**Finding the biaxial strain in the (0001) plane at which BiFeO3 (R3c) reaches a target volume per atom**

In this protocol the biaxial strain in the (0001) plane is varied until the volume per atom of BiFeO3 (R3c), calculated with MACE-MPA-0 in MACE, matches 13.51 Å³ within 0.03 Å³. Runs are available at 0, +1, +2 and +3 % and at no other setting.

A first calculation at 0 % gives a value of 13.13 Å³. As the current result is too low and stretching a crystal usually gives it more volume, the search continues on the side this indicates, with +1 %. That run gives 13.31 Å³.

The linear estimate from the last two runs places the target at roughly +2.1 %, so the next run is made at +2 %, the nearest setting available. It gives 13.50 Å³. That is close enough to the target, so the search stops at this point, having taken three runs.